Strain along [111] under uniaxial stress as a means of setting the volume per atom of SiGe (zinc blende)

The aim here is to find the strain along [111] under uniaxial stress for which SiGe (zinc blende) has a volume per atom of 21.39 Å³, within 0.03 Å³, using PBEsol calculations in GPAW. Runs are limited to -2, -1, 0, +1 and +2 %, and no intermediate settings are available.

A first calculation is made at 0 % and gives 21.45 Å³. Physically, stretching a crystal usually gives it more volume. As the value so far is too high, the next run was made with -2 %, which yields 21.17 Å³.

The target lies between the results at -2 % and 0 %, so the next run is at -1 %, between them. It gives 21.31 Å³. No setting meets the tolerance. The target of 21.39 Å³ lies between the results for the neighbouring settings -1 % and 0 %, but neither is close enough. The closer of the two is 0 %, with 21.45 Å³, and a straight line between the two results reaches the target at about -0.4 %.